Problem: 15 films with (10-10) faces are candidates for a work function of 4.69 eV, within 0.08 eV. We calculate them one by one with PBEsol in GPAW. Below, mean nearest-neighbour distance for each candidate, taken from earlier calculations.

```
candidate,crystal structure,film,mean nearest-neighbour distance (Å)
CaGe2(10-10),P6_3mc,6.9 Å,2.70
YAgSi(10-10),P-62m,18.0 Å,2.73
Ti2Ga(10-10),P6_3/mmc,7.8 Å,2.58
AlP(10-10),NiAs type,18.6 Å,2.49
TiMoN2(10-10),P-3m1,9.8 Å,2.08
WN(10-10),wurtzite,5.0 Å,1.91
NbW2(10-10),P-3m1,15.6 Å,2.67
NaLi6Sc(10-10),R-3m,5.8 Å,2.93
LiTlGe(10-10),P6_3mc,7.8 Å,2.66
GeTe(10-10),NiAs type,18.4 Å,2.88
K2Sn2BiAs(10-10),–,"7 Å, Bi at the surface",2.93
Al3NiCu2(10-10),P-3m1,3.6 Å,2.44
AlCo(10-10),R-3m,3.9 Å,2.35
ScTe(10-10),NiAs type,3.5 Å,2.88
Ga4In2Au3(10-10),P-3m1,7.7 Å,2.62
```

Guide: in earlier results for films with (10-10) faces, the work function is mostly smaller where the mean nearest-neighbour distance is larger.

The first candidate is YAgSi(10-10), with a work function of 2.97 eV. The result is below the target, so we move to a smaller mean nearest-neighbour distance and take WN(10-10), at 1.91 Å. Result: 5.01 eV. A linear estimate places the target at about 2.04 Å in mean nearest-neighbour distance. Of the remaining crystals, TiMoN2(10-10) (2.08 Å) is nearest. Result: 4.29 eV. Solution. To reach 4.69 eV, the wanted crystal would need a mean nearest-neighbour distance between 1.91 Å and 2.08 Å, as follows from the results and the search rule. No untried candidate falls in this interval, and the search closes here. The closest value obtained was 5.01 eV, for WN(10-10).